Which of 13 crystals of space group R-3m has a mean nearest-neighbour distance of 2.55 Å within 0.04 Å? To answer this, the mean nearest-neighbour distance was calculated candidate by candidate using LDA in GPAW. Known values of the mean atomic mass for the candidates are as follows.

```
candidate   mean atomic mass (u)
KYO2                        40.0
BS                          21.4
Ba2SO                       80.7
KYTe2                       95.8
Mg2SeS                      39.9
TaSe2                      113.0
NaNbN2                      36.0
ZrHfC2                      73.4
NaBiF4                      51.3
Hf2AsC                     111.0
NaTiO2                      25.7
BaSrZnMoO6                  48.2
BaPb3                      189.7
```

Among crystals of space group R-3m, a higher mean atomic mass has mostly gone with a larger mean nearest-neighbour distance in earlier results, and the selection was made accordingly.

First, BaPb3 was calculated. The result is 3.32 Å. To lower the result, a candidate with a lower mean atomic mass was selected: Hf2AsC, with 111.0 u. It gives 2.40 Å. A straight line through the last two results puts the target at a mean atomic mass of about 123.8 u. Of the remaining candidates, TaSe2 (113.0 u) comes nearest and gives 2.57 Å. This crystal meets the criterion, and the search stops here.